The question was which of 14 crystals that contain potassium has a band gap of 3.640 eV, within 0.200 eV. I calculated the band gap one candidate at a time with PW91 in Quantum ESPRESSO 7.5. Relaxation of the structures was done earlier, with PBE.

Each candidate's mean atomic mass was known in advance:

```
candidate	mean atomic mass (u)
K3Sb (P6_3/mmc)	60
KScO2 (R-3m)	29
K3P (P6_3/mmc)	37
KNa3 (Fm-3m)	27
KNaLi2I2Cl2 (R3m)	50
KTaO3 (Cmcm)	54
CsKBr2 (R-3m)	83
K6CdTe4 (P6_3mc)	78
KLiICl (R3m)	52
KB2C6 (Amm2)	15
KNa (CsCl type)	31
K3Na (Fm-3m)	35
K6HgTe4 (P6_3mc)	86
KNbO3 (R3m)	36
```

The guide here was a trend from earlier results for crystals that contain potassium, in which a higher mean atomic mass mostly comes with a larger band gap.

Starting with KNaLi2I2Cl2, I got a band gap of 3.423 eV. The value was below the target. Going to a higher mean atomic mass meant KLiICl, at 52 u, which gave 3.672 eV. Since this is within the tolerance, this crystal is the answer, found after two runs.